Which of 11 crystals of space group P-31m has a mean nearest-neighbour distance of 2.060 Å, within 0.009 Å? The mean nearest-neighbour distance is calculated for one candidate at a time with PBEsol in VASP 6.6.1.

The following table lists the candidates with their mean atomic mass, which is known beforehand.

| candidate | mean atomic mass (u) |
|---|---|
| BaMo2O6 | 47 |
| SrW2O6 | 61 |
| PbAs2O6 | 50 |
| Ta2N | 125 |
| V2N | 39 |
| Al2MoO6 | 27 |
| Nb2N | 67 |
| Zr10AlGaSn6 | 96 |
| Mn6O | 49 |
| AlIn5Ag6O12 | 60 |
| CaLiAlF6 | 21 |

For crystals of space group P-31m, earlier results suggest that the mean atomic mass and the mean nearest-neighbour distance mostly rise together. Candidates with a higher mean atomic mass are therefore expected to have a larger mean nearest-neighbour distance.

1. The first run is for PbAs2O6 and gives 1.932 Å.
2. The value is too low, so the search turns to a higher mean atomic mass: Nb2N, at 67 u, gives 2.145 Å.
3. The straight line through the two latest results reaches the target at a mean atomic mass near 60 u, so AlIn5Ag6O12, at 60 u the nearest remaining choice, is calculated next. It gives 2.056 Å.

The result matches the target of 2.060 Å within the tolerance, and this crystal is the one sought. The search ends after three runs.